# Searching crystals of space group Cm for a target effective electron mass

Among 10 crystals of space group Cm, one is sought whose effective electron mass is 0.357 mₑ within 0.020 mₑ. Calculations with vdW-DF-cx in SIESTA 5.4.2 are run on one candidate after another. We have the minimum direct gap for all candidates from earlier calculations. They are listed here.

| candidate | minimum direct gap (eV) |
|---|---|
| MgZn5O6 | 1.26 |
| WSeS | 1.39 |
| Sc2AlGaO6 | 3.82 |
| Mg2ZnCdSe4 | 1.50 |
| Al8Sb3As5 | 0.82 |
| Mg2ZnHgTe4 | 1.10 |
| GaAlAs2 | 0.91 |
| Sc2SiGeO7 | 4.65 |
| Lu2AlGaO6 | 3.18 |
| GaAlSb2 | 0.37 |

Earlier results for crystals of space group Cm show that those with a larger minimum direct gap mostly have a larger effective electron mass. We use this to choose the next candidate.

1. For Mg2ZnCdSe4, the first candidate, the calculation gives 0.126 mₑ.
2. That is too low, so next is a crystal with a larger minimum direct gap. This is Lu2AlGaO6, at 3.18 eV, and it gives 0.349 mₑ.

That fits the target of 0.357 mₑ. The crystal is found after two runs.